**Tuning ZnTe (wurtzite) to a set minimum direct gap through the thickness of a film with (10-10) faces**

Question: at which thickness of a film with (10-10) faces does the minimum direct gap of ZnTe (wurtzite) reach 1.447 eV, within 0.030 eV? Calculations with PW91 in GPAW answer it. Relaxation of the structures was done earlier, with PBE. Runs are available only at 3.8, 7.5, 11.3 and 15.1 Å.

The search starts at 11.3 Å. The result is 1.546 eV.

The value is above the target. With one run the direction is not known, so the second run is at 15.1 Å. Result: 1.432 eV.

That is close enough to 1.447 eV. Search done after two runs.